# TiH2 (I4/mmm): pressure required for a target Poisson's ratio

The Poisson's ratio of TiH2 (I4/mmm) is to be brought to 0.4080 (tolerance 0.0002) by varying the pressure. Each run uses PBEsol in VASP 6.6.1. Runs can be set up at 0, 3, 6, 9 and 12 GPa. Intermediate settings are not possible.

Initial setting 0 GPa. Result: 0.4189. The starting setting was the end of the available range, and its value was too high. The search can move in one direction only. Next: 6 GPa, giving 0.4117. The last two runs, joined by a straight line, put the target near 9.1 GPa. At 9 GPa, the nearest setting, the result is 0.4081. The target was 0.4080, and this result is within tolerance. Done.